Among 13 crystals of 5 elements, one with a band gap of 4.5 eV is sought, within 0.1 eV. The candidates are calculated one by one with RPBE in Quantum ESPRESSO 7.5. The crystal structures were relaxed with PBEsol before these calculations. The mean atomic mass is already known for each candidate. It is listed below.

| candidate | structure | mean atomic mass (u) |
|---|---|---|
| BaSrHfTiO6 | I-4 | 54.73 |
| ZrHfTi2Si4Ge4 | C2 | 64.03 |
| BaSrMnWO6 | F-43m | 55.97 |
| SnPb3TeSe2S | Pmm2 | 132.24 |
| Zn2CdHgTe2Se2 | Pmm2 | 107.11 |
| BaSrMnWO6 | R-3m | 55.97 |
| HfTiZn2Cu4Se8 | C2 | 77.69 |
| SrZrSnPbO6 | P4/mmm | 60.07 |
| Li4H4SeSO10 | P1 | 15.14 |
| LaScTaNbO8 | Cm | 48.81 |
| HfSiGeSnO8 | I-4 | 43.83 |
| BaSrZrSnO6 | P4/mmm | 53.09 |
| Hf2Ti4SiGeO16 | I222 | 37.71 |

Earlier results for crystals of 5 elements show a trend. Those with a higher mean atomic mass mostly have a smaller band gap. This trend guides the choice of candidates. The first crystal tried is Zn2CdHgTe2Se2, with a band gap of 0.3 eV. The last result is too low. A lower mean atomic mass should help, so Li4H4SeSO10 (15.14 u) is calculated. It gives 4.5 eV. Li4H4SeSO10 meets the target with 4.5 eV.